This search looked for the strain along [1-100] under uniaxial stress that brought the uniaxial stress of Y2PN (R-3m) to −1.77 GPa, with a tolerance of 0.30 GPa, using PET-OMAD-S in UPET. The set of settings at which runs could be made was restricted to -1.6, -0.8, +0.8 and +1.6 %.

A first calculation was made at −0.8 %. The result was −1.26 GPa. The current value was too high, and more stretching needs more tensile stress. Accordingly, −1.6 % was chosen as the next setting. Its run gave −2.57 GPa. The target of −1.77 GPa fell between the results of −1.6 % and −0.8 %, two neighbouring settings, and neither result was within the tolerance. The search therefore ended without a match. Of the two, −0.8 % came closest, with −1.26 GPa. Interpolating linearly between the two results gave an estimate of about −1.11 % for the target.